Finding the biaxial strain in the (001) plane that gives Ni4Si3Ge (Pm) a chosen density

We want to find the biaxial strain in the (001) plane at which Ni4Si3Ge (Pm) has a density of 6.53 g/cm³, with a tolerance of 0.01 g/cm³. To do this, we run PBE calculations in VASP 6.6.1 at several settings. Only a fixed set of settings is available for the runs, namely -2.25, -1.5, -0.75 and 0 %.

The first run, at 0 %, gives 6.45 g/cm³. The result so far is too low. Since stretching a crystal usually lowers its density, the next setting should lie on the side that corrects this, so we ran −0.75 %, which gave 6.49 g/cm³.

Assuming the result changes linearly through the last two runs, the target lies at about −1.50 %. Using the nearest possible setting, −1.5 %, we obtain 6.53 g/cm³. This meets the target within the tolerance, and the search stops here. All together, three runs were made.